The aim is the biaxial strain in the (001) plane at which Ga3AsP2O12 (C2) has a volume per atom of 13.467 Å³, to within 0.030 Å³. Calculations use r2SCAN in VASP 6.6.1. Runs are restricted to -1.6, -0.8, 0, +0.8 and +1.6 %, and the search is confined to these settings.

At 0 %, the first calculation gives 13.165 Å³. It is known that stretching a crystal usually gives it more volume. Because the current value is too low, the next run used +0.8 % and obtained 13.323 Å³. A straight line through the last two runs reaches the target at about +1.53 %. The nearest available setting, +1.6 %, gives 13.479 Å³. That result is within the tolerance, and the search stops after three runs.